## Biaxial strain in the (001) plane as a route to a target in-plane stress in Be2C (antifluorite)

The aim is to find the biaxial strain in the (001) plane at which Be2C (antifluorite) has an in-plane stress of 5.2 GPa, within 1.0 GPa. Each run is a PBEsol calculation in ABINIT. Only -1.6, -0.8, +0.8 and +1.6 % are possible as settings for the runs.

The first setting is −0.8 %, and it gives −4.9 GPa. The current result is too low, and more stretching needs more tensile stress. The search therefore continues with +0.8 %, which gives 4.6 GPa. That lies within the tolerance around the target of 5.2 GPa. The search stops here.